**Ionisation energy across films with (11-20) faces**

Target: an ionisation energy of 5.96 eV, within 0.06 eV. The candidates are 12 films with (11-20) faces. We run PBEsol calculations in the unnamed code, one crystal after another. The table below shows the band gap for each candidate. These values come from earlier calculations.

```
candidate           crystal structure    film  band gap (eV)
BaNiO3(11-20)                  P6_3mc  11.2 Å          0.633
Ga5As3P2(11-20)                   R3m   7.9 Å          0.981
Ga2AsN(11-20)                    P3m1   5.4 Å          0.771
ZnBeS2(11-20)                     R3m   7.2 Å          3.039
LiCuBrCl(11-20)                  P3m1  11.6 Å          2.285
HfSiC2(11-20)                     R3m   8.2 Å          0.744
GaBiTeO6(11-20)                  P312  10.4 Å          2.051
Zn2BeSe2S(11-20)                 P3m1   5.7 Å          1.981
Al2Ga2InSb5(11-20)                R3m   8.8 Å          0.630
Ga4SbAsP2(11-20)                  R3m   6.0 Å          0.167
Si2GeC(11-20)                     R3m   3.4 Å          0.662
Y2ZnNiO6(11-20)                   R-3  10.9 Å          0.489
```

For films with (11-20) faces, earlier results link band gap and ionisation energy. A larger band gap usually means a higher ionisation energy. The choice follows that link.

For GaBiTeO6(11-20), the first candidate, we get 7.12 eV. Above target. The next choice is Ga5As3P2(11-20), with a smaller band gap of 0.981 eV. Its result is 5.11 eV. Since the value is too low, we look for a larger band gap. Zn2BeSe2S(11-20) has 1.981 eV. It gives 5.92 eV. This crystal meets the target of 5.96 eV within the tolerance. We stop here, after three runs.